**Matching a set ionisation energy across films with (11-20) faces**

This entry searches 9 films with (11-20) faces for an ionisation energy of 5.599 eV. A deviation of 0.060 eV is accepted. Each candidate is calculated in turn with PW91 in SIESTA. The following table shows the band gap for each candidate. The values come from earlier calculations.

```
candidate,crystal structure,film,band gap (eV)
ZnCdTe2(11-20),R3m,4.5 Å,2.28
MgZnO2(11-20),R-3m,9.0 Å,1.11
Mg2TeSe(11-20),–,"9 Å, Se at the surface",2.71
GaInN2(11-20),–,"8 Å, In at the surface",0.78
Cd2SeS(11-20),R-3m,4.0 Å,1.18
Mg2TeS(11-20),–,"9 Å, S at the surface",2.75
MgTe(11-20),wurtzite,6.8 Å,2.75
SiGe2Pb3(11-20),P3m1,4.5 Å,0.38
MgZnSe2(11-20),–,"8 Å, Se at the surface",2.32
```

For films with (11-20) faces, the band gap and the ionisation energy tend to rise together. A larger band gap usually means a higher ionisation energy. The search uses this pattern. For SiGe2Pb3(11-20), the first candidate, the ionisation energy is 4.330 eV. A result that is too low calls for a larger band gap. The candidate ZnCdTe2(11-20) has 2.28 eV. It yields 5.498 eV. The last two results, joined by a straight line, suggest a band gap of about 2.44 eV. Among those left, MgZnSe2(11-20) (2.32 eV) is closest, and it gives 5.988 eV. No match was found. For the wanted crystal, the band gap should lie between 2.28 eV and 2.32 eV. This follows from the results so far and from the rule that guided the search. No candidate left untried falls between these values. The result nearest to this range was that of ZnCdTe2(11-20), at 5.498 eV.